**Finding a target minimum direct gap among crystals of space group P3m1 that contain sulfur**

Using PBE0@PBE in GPAW, we calculate the minimum direct gap of 13 crystals of space group P3m1 that contain sulfur one by one until one reaches 3.81 eV, within 0.05 eV. All structures were first relaxed with PBE+D3(BJ). Only then were the listed properties calculated, with a different method. The following table gives the known mean atomic mass of every candidate.

\begin{tabular}{lr}
\hline
candidate & mean atomic mass (u) \\
\hline
Al4SeS3 & 35 \\
W4SeS7 & 87 \\
MoSeS & 69 \\
Mo2TeSeS2 & 77 \\
Al4Te2SeS & 59 \\
WMoTeS3 & 84 \\
GaIn3Se2S2 & 80 \\
Ga8Se7S & 71 \\
Al2Ga5InS8 & 48 \\
In4SeS3 & 79 \\
Al4TeSeS2 & 47 \\
Sn4Se5S3 & 80 \\
Sn5Se3S7 & 70 \\
\hline
\end{tabular}

To choose among the candidates, we use what earlier results for crystals of space group P3m1 that contain sulfur show: a higher mean atomic mass mostly comes with a smaller minimum direct gap.

The search starts with In4SeS3, which gives 2.04 eV. Because this is too low, we try Al4SeS3, which has a lower mean atomic mass (35 u), and obtain 3.81 eV. The search ends with this crystal, after two runs.